### Setting the lattice parameter b of InAgS2 (Ama2) by share of Ag replaced by Cu

At which share of Ag replaced by Cu does the lattice parameter b of InAgS2 (Ama2) come to 7.821 Å, within 0.020 Å? Calculations with PBEsol in VASP answer this. Runs are available only at the following settings: 0, 25, 50, 75 and 100 %.

Starting at 50 %, the calculation gives 7.913 Å. With the value too high and no direction yet known, the next setting is 0 %. Result: 8.168 Å.

By a linear estimate, the target lies at about 68 %. Running at the nearest available setting, 75 %, gives 7.826 Å. This is within tolerance of the target, and the search ends.